**Finding the strain along [001] under uniaxial stress that gives SrCaZr2O6 (I-42m) a chosen transverse strain**

At what strain along [001] under uniaxial stress does the transverse strain of SrCaZr2O6 (I-42m) come to 0.7 %, within 0.1 %? To answer this, we carried out SevenNet-l3i5 calculations with SevenNet 0.13.0. Only the settings -2, -1, +1 and +2 % are accessible in these calculations.

The first run, at +2 %, gives -0.6 %. At this point the value is too low. It is known that a crystal that is stretched in one direction usually shrinks across it. Following this, we chose +1 %, which gives -0.3 %.

Fitting a straight line to the last two points gives an estimate of about -2.3 %. The next run is at the nearest available setting, -2 %, and gives 0.6 %. With this, the target of 0.7 % is met within the tolerance, and the search is finished after three runs.